The aim is to identify, among 11 crystals that contain zinc, one with a volume per atom of 14.58 Å³ within 0.60 Å³, and to this end the candidates are calculated one at a time with r2SCAN in the unnamed code.

The search can draw on the mean atomic mass, known for every candidate and set out in the table below.

| candidate | structure | mean atomic mass (u) |
|---|---|---|
| Y6ZnAg | P-6m2 | 88.3 |
| Zn2CuPd | P4/mmm | 75.2 |
| MgZn4O5 | C2/m | 36.6 |
| SrZn2AsP | P4mm | 64.9 |
| Zn4BeSe5 | I-4 | 66.5 |
| Zn2TeSe | R3m | 84.3 |
| Zn3HgSeS3 | R3m | 71.5 |
| Na4Zn4AsP3 | P-43m | 43.4 |
| ZrZnO3 | R-3 | 40.9 |
| LiZn | Fd-3m | 36.2 |
| ZnS | wurtzite | 48.7 |

Earlier results for crystals that contain zinc show that those with a higher mean atomic mass mostly have a larger volume per atom, and this trend guides the choice of candidates.

The search opens with Na4Zn4AsP3, for which the volume per atom comes to 19.09 Å³. The result is too high, so a candidate with a lower mean atomic mass is needed, and LiZn, at 36.2 u, gives 14.17 Å³. With this result, the crystal in question is identified as the one that was sought, after two runs in total.